# Density among crystals of space group I-42d

To find which of 12 crystals of space group I-42d came to a density of 5.30 g/cm³, within 0.10 g/cm³, candidates were calculated singly in the unnamed code with r2SCAN. Each candidate's mean atomic mass had been known before the search and is given here.

```
candidate	mean atomic mass (u)
Mg2SeS	40
TaNbGa2O8	45
MgGeBi2	129
Zr2HfN4	60
ScCuSe2	67
CaLa2S4	64
Ga2GeTe	85
NaGaS2	39
GaCuTe2	97
NaPN2	20
GeSe2	77
GaAuTe2	130
```

For crystals of space group I-42d, earlier results indicated that the density was mostly higher where the mean atomic mass was higher. This rule guided the search.

The first candidate was Mg2SeS, whose density came out as 2.71 g/cm³. Since the value fell short of the target, the next candidate was GaCuTe2, with a higher mean atomic mass of 97 u. Its result was 5.90 g/cm³. From the last two results, a straight line gave a mean atomic mass of about 86 u for the target. Ga2GeTe, at 85 u, was the nearest remaining crystal and gave 5.32 g/cm³. As this crystal met the target of 5.30 g/cm³, it was taken as the result of the search.